### Finding the biaxial strain in the (100) plane that gives Ba3In2O6 (I4/mmm) a chosen density

This search asks which biaxial strain in the (100) plane gives Ba3In2O6 (I4/mmm) a density of 6.43 g/cm³, with a tolerance of 0.01 g/cm³. The answer comes from a series of calculations with CHGNet 0.3.0+D3(BJ) in the chgnet package. Only -2.4, -1.6, -0.8 and 0 % are available as settings for the runs, and any answer must be chosen from among them.

We begin with a first run at -0.8 %, which gives 6.34 g/cm³.

With a value that is too low, we can use what physics tells us to pick the next setting. In this case stretching a crystal usually lowers its density, which points toward -2.4 %, and that setting gives 6.42 g/cm³.

This is close enough to 6.43 g/cm³ to count as a match, so no further runs are needed. In total we made two runs.